At which strain along [0001] under uniaxial stress does the band gap of MgPb2TeSe2 (P-3m1) reach 0.711 eV, within 0.008 eV? This is answered by calculations with HSE06@PBE in GPAW. The crystal structures were relaxed beforehand with PBEsol. Calculations are available only at the following settings: 0, +0.8, +1.6 and +2.4 %.

At 0 %, the starting point, the result is 0.763 eV.

An extreme setting was used first, and the value it produced is above the target. Because no setting lies further out, the search proceeds inward to +0.8 %, which gives 0.713 eV.

This is within the tolerance, so the search ends.